This section looks for a crystal among 10 crystals that contain molybdenum whose formation energy is -0.23 eV/atom, give or take 0.05 eV/atom. Candidates are calculated one by one with PBEsol in SIESTA.

For guidance, the table below gives the known mean atomic mass of every candidate.

```
candidate  structure  mean atomic mass (u)
WMo2       CdI2 type                 125.2
TiAl4Mo         Amm2                  42.0
HfMoN2           P-6                  75.6
FePt2Mo         Pmmm                 135.5
ZrMoSi2         Pmm2                  60.8
Mo3Si          Pm-3n                  79.0
MoGeS3        P2_1/m                  53.0
PtMoTe4        P-3m1                 133.6
Li2MoF6     P4_2/mnm                  24.9
HfNiMo          Imma                 111.0
```

Earlier results for crystals that contain molybdenum show that those with a higher mean atomic mass mostly have a higher formation energy, which helps guide the choice here. We begin with Li2MoF6, whose formation energy comes out as -2.80 eV/atom. With the result below the target, we try PtMoTe4, whose mean atomic mass of 133.6 u is higher. Its result is -0.11 eV/atom. A linear estimate from the last two results points to a mean atomic mass near 128.8 u. The nearest remaining candidate is WMo2, at 125.2 u, which yields 0.00 eV/atom. The outcome for WMo2 runs against the rule of thumb, so the mean atomic mass cannot be all that matters. We proceed with the remaining candidates. With the result above the target, we try HfNiMo, whose mean atomic mass of 111.0 u is lower. Its result is -0.20 eV/atom. That settles it: this is the crystal the search set out to find.